I want to find the biaxial strain in the (100) plane at which Hf6CN3 (Pm) has a strain normal to the plane of −0.76 %, within 0.07 %. For this I use PET-OMAD-S in UPET 0.3.1. I can only run the calculation at -1.5, -0.75, +0.75 and +1.5 %, so I will restrict the search to these settings.

The first run, at −0.75 %, gives 0.36 %. I have a value that is too high. Because a crystal that is stretched in a plane usually gets thinner across it, the next setting to try is +0.75 %, and it yields −0.37 %. The linear estimate from the last two runs is about +1.55 %. The nearest setting I can use is +1.5 %, and there I obtain −0.72 %. The result lies within the tolerance of the target, so I am done after three runs.